Here we have 14 crystals of space group C222. We want one whose volume per atom is 13.860 Å³, give or take 0.500 Å³. The runs use PBEsol in GPAW, one candidate at a time.

Each candidate's mean atomic mass is known in advance. It is listed below.

| candidate | mean atomic mass (u) |
|---|---|
| Ti2Al4W3 | 83.91 |
| Al2B4P5N | 22.17 |
| TiSn2O6 | 42.36 |
| AuPdSn4Sb4 | 126.53 |
| AlPd2Ge | 78.11 |
| In8CdAu | 122.79 |
| TiTa2Si6 | 64.25 |
| Sc2NbVGa4Sb4 | 83.31 |
| TiSi2O6 | 22.23 |
| ZrHfTi2O8 | 41.12 |
| Ti3VO8 | 26.88 |
| W2MoGe6 | 99.93 |
| Zn5TeSeS3 | 62.97 |
| Ti3NbSi8 | 38.43 |

We choose the next candidate with a rule from earlier results. For crystals of space group C222, the volume per atom is mostly larger when the mean atomic mass is higher.

We begin with Zn5TeSeS3 and obtain 21.370 Å³.

This is too high. So we pick a crystal with a lower mean atomic mass: Al2B4P5N, with 22.17 u. It gives 12.872 Å³.

The straight line through the last two results reaches the target at a mean atomic mass of about 26.91 u, and Ti3VO8 (26.88 u) is closest among those left. It gives 11.212 Å³.

Against the rule of thumb, Ti3VO8 takes us away from the target. The mean atomic mass is not the only factor. The search continues. To raise the result, the search moves to a higher mean atomic mass, choosing TiSn2O6 (42.36 u). Its result is 21.739 Å³.

Linear estimate puts the mean atomic mass at about 30.77 u, so Ti3NbSi8 (38.43 u) is next. It gives 13.978 Å³.

This crystal meets the target of 13.860 Å³. The search ends after five runs.